# Search over the pressure for a specified lattice parameter a in SrCaSn2O6 (P4/mmm)

The aim here is to find the pressure at which SrCaSn2O6 (P4/mmm) has a lattice parameter a of 4.046 Å, within 0.002 Å, using AM05 calculations in SIESTA 5.4.2. Runs are possible at 0, 1.5, 3 and 6 GPa and at no other setting.

Starting at 0 GPa gives a value of 4.074 Å.

At this point the result is too high. It is known that pressure usually shortens the lattice parameters, so the search moves to 3 GPa, obtaining 4.047 Å. This meets the target of 4.046 Å within the tolerance, which concludes the search.